Setting the volume per atom of SiC (zinc blende) by share of C replaced by Ge

We need the share of C replaced by Ge that brings the volume per atom of SiC (zinc blende) to 19.3 Å³, within 0.5 Å³. Runs are made with PBEsol in Quantum ESPRESSO. The run grid is fixed at 0, 37.5, 50, 87.5 and 100 %. Points between these settings cannot be run.

We begin at 100 % and get 21.2 Å³. Run one was made at an extreme setting and came out too high. That leaves settings on one side only. 50 % is next, with a result of 14.9 Å³. The last two points, joined by a straight line, hit the target near 85 %. Next run: 87.5 %. Result: 19.6 Å³. The result is close enough to 19.3 Å³. The search ends here, after three runs.